Candidates are calculated one after another until one has a volume per atom of 26.1 Å³, within 0.3 Å³. The pool holds 8 crystals that contain antimony. The method is PBE in the unnamed code.

The candidates and their known mean atomic masses are listed below.

```
candidate   structure  mean atomic mass (u)
GaSbTe4        P4/mmm                116.98
HfPb2Sb3         C2/m                159.70
GeSb4Te7        P-3m1                121.07
AlGa5Sb6        P-4m2                 92.18
ScAl2Sb2As       Cmmm                 69.56
SbAs2        fluorite                 90.53
Zn2Sb3           R-3c                 99.21
Ga4SbAs3         P3m1                 78.18
```

This search draws on earlier results for crystals that contain antimony. In those, the volume per atom was mostly larger when the mean atomic mass was higher. The next candidate is chosen accordingly. First, Ga4SbAs3 is calculated. It gives 25.2 Å³. The result falls short. Next comes SbAs2, with a higher mean atomic mass of 90.53 u. The calculation gives 26.0 Å³. With this result the search is complete after two runs. This crystal is the answer.